The aim is to find, among 12 films with (010) faces, a crystal whose electron affinity is 4.257 eV within 0.100 eV. Each candidate is calculated in turn with HSE06@PBE in GPAW. The geometries used here come from an earlier relaxation with PBE. Earlier calculations provide the band gap for every candidate. The following table collects these values.

```
candidate       crystal structure                    film  band gap (eV)
Al2SbP(010)                    Cm                   4.1 Å          2.391
Li2TaNbO6(010)               Amm2                  13.3 Å          5.306
Si2GeN4(010)               P2_1/m                   6.0 Å          2.797
MgBe3O4(010)                   Cm                   4.3 Å          5.248
Al3As2P(010)                 Imm2                   6.0 Å          1.148
AlGa2SbPN(010)                  –  7 Å, Sb at the surface          2.169
Li2ZrO3(010)                 C2/c                   4.5 Å          3.637
Ga2SiGeO7(010)                 Cm                   4.1 Å          2.126
SiGeN2O(010)                   Cc                   5.7 Å          3.283
ZnSiN2(010)                Pna2_1                  15.8 Å          3.935
AlGaSbAs(010)                  Cm                  10.5 Å          1.340
Ga3AlAs4(010)                  Cm                   8.1 Å          2.028
```

Among films with (010) faces, a larger band gap mostly goes with a smaller electron affinity. This is known from earlier results. We use it to choose the next candidate.

Candidate 1 is Ga2SiGeO7(010). Its electron affinity is 5.365 eV.

The result is above the target. A larger band gap is chosen next: Li2ZrO3(010), with 3.637 eV, which gives 2.221 eV.

Drawing a straight line through the last two results gives a band gap near 2.659 eV. Si2GeN4(010), with a band gap of 2.797 eV, is the nearest candidate left and yields 4.229 eV.

At 4.229 eV, Si2GeN4(010) meets the target of 4.257 eV, after three runs.